We look for a crystal among 9 crystals of space group P3m1 that contain nitrogen with a band gap of 2.91 eV. A deviation of up to 0.10 eV is accepted. Each candidate is calculated separately with VASP at the r2SCAN0 level. Before these calculations, all structures had been relaxed with PBE.

We list the mean atomic mass of each candidate, which is already known.

```
candidate  mean atomic mass (u)
CdSiN2                     42.1
GaInN2                     53.1
GaIn2N3                    56.9
MgSiN2                     20.1
ZnSiN2                     30.4
Al2GaN3                    27.6
GaAlN2                     31.2
Sc2GaN3                    33.6
Al2GaP2N                   33.3
```

The choice is guided by earlier results for crystals of space group P3m1 that contain nitrogen. They show that a higher mean atomic mass mostly comes with a smaller band gap.

Candidate 1 is CdSiN2. It gives 1.34 eV. Since the value is too low, we look for a lower mean atomic mass. ZnSiN2 has 30.4 u. It gives 2.88 eV. The result is close enough to the target. So this crystal is the one we wanted.